At which biaxial strain in the (0001) plane does the volume per atom of Sn4Se3S5 (R3m) come to 23.557 Å³, within 0.060 Å³? Runs with LDA in VASP 6.6.1 were made to find out. No runs were possible between or beyond the listed settings, which were -1.6, -0.8, 0, +0.8 and +1.6 %.

The first run, at 0 %, gave 23.687 Å³. With the value so far too high, the search moved to the side indicated by the physics, because stretching a crystal usually gives it more volume. The run at −1.6 % gave 23.105 Å³. Since the target fell between the runs at −1.6 % and 0 %, −0.8 % was tried next and gave 23.398 Å³. Neither −0.8 % nor 0 %, adjacent among the available settings, gave a result within the tolerance, although 23.557 Å³ lay between their results. Interpolating linearly between the two suggested about −0.36 %. The better result came from 0 %, with 23.687 Å³.